Calculations with PBE in CP2K, one candidate at a time, are to find which of 16 crystals of space group Cmcm has a minimum direct gap of 8.61 eV within 0.20 eV. Before these calculations, the structures were relaxed with r2SCAN. The candidates and their known mean atomic mass are these:

```
candidate  mean atomic mass (u)
NaBF4                      18.3
CaSn2O5                    44.7
BaCaZr2O6                  45.6
InI                       120.9
K2WOF4                     44.3
MgTi2O5                    25.0
Al2SiO5                    20.3
K2SeOF4                    31.1
BaWO4                      64.2
BaZr2PbO6                  62.3
Cu2O                       47.7
ZrAl2O5                    28.1
K2TeOF4                    37.2
CsCu2I3                   106.8
CaTi2O5                    27.0
La3NbO7                    56.5
```

For crystals of space group Cmcm, earlier results show that a higher mean atomic mass mostly goes with a smaller minimum direct gap, and this guides the choice.

Starting with MgTi2O5, the result is 2.89 eV.

The result is too low, which points to a lower mean atomic mass. The next candidate is therefore NaBF4, with a mean atomic mass of 18.3 u, and it gives 8.57 eV.

This crystal is therefore the one sought, found after two runs.